The question is which biaxial strain in the (010) plane brings the in-plane stress of HfTiGe2O8 (C2/m) to 3.77 GPa, within 0.80 GPa. Calculations with r2SCAN in VASP 6.6.1 answer it. The set of possible settings is limited to -2, -1, +1 and +2 %.

At −1 %, the first result is −4.26 GPa.
The value so far is too low. It is known that more stretching needs more tensile stress. This points to +2 %. The run there gave 7.51 GPa.
A straight line through the last two runs reaches the target near +1.0 %. The nearest available setting is +1 %. It gives 3.95 GPa.
This meets the target of 3.77 GPa within the tolerance. The search stops after three runs.